Which of 10 single layers that contain nitrogen has a band gap of 1.77 eV, within 0.10 eV? We calculate the band gap for one candidate at a time, with PBE in Quantum ESPRESSO 7.5.

Earlier work gives us the mean nearest-neighbour distance for all candidates. The table collects them.

```json
[
  {"candidate": "GaAlN2", "mean nearest-neighbour distance (Å)": 1.818},
  {"candidate": "WIN", "mean nearest-neighbour distance (Å)": 2.329},
  {"candidate": "GaN", "mean nearest-neighbour distance (Å)": 1.855},
  {"candidate": "SbAsN2", "mean nearest-neighbour distance (Å)": 1.961},
  {"candidate": "Sn2BrN", "mean nearest-neighbour distance (Å)": 2.392},
  {"candidate": "Ge2BrN", "mean nearest-neighbour distance (Å)": 2.180},
  {"candidate": "WNCl", "mean nearest-neighbour distance (Å)": 2.202},
  {"candidate": "Ga3AlN4", "mean nearest-neighbour distance (Å)": 1.830},
  {"candidate": "SbN", "mean nearest-neighbour distance (Å)": 2.107},
  {"candidate": "GeSn3Br2N2", "mean nearest-neighbour distance (Å)": 2.307}
]
```

Earlier results for single layers that contain nitrogen show that those with a larger mean nearest-neighbour distance mostly have a smaller band gap. We use this to guide the choice. Candidate one is GeSn3Br2N2. The calculation gives 0.78 eV. The result lies below the target. The next candidate needs a smaller mean nearest-neighbour distance. We take Ge2BrN (2.180 Å) and get 1.09 eV. We draw a straight line through the last two points. It predicts the target near a mean nearest-neighbour distance of 1.901 Å. The closest remaining candidate is GaN (1.855 Å). Its result is 2.17 eV. The linear estimate gives a mean nearest-neighbour distance of about 1.975 Å. Of the crystals left, SbAsN2 lies nearest, at 1.961 Å. We get 1.84 eV. SbAsN2 meets the target with 1.84 eV. The search takes four runs.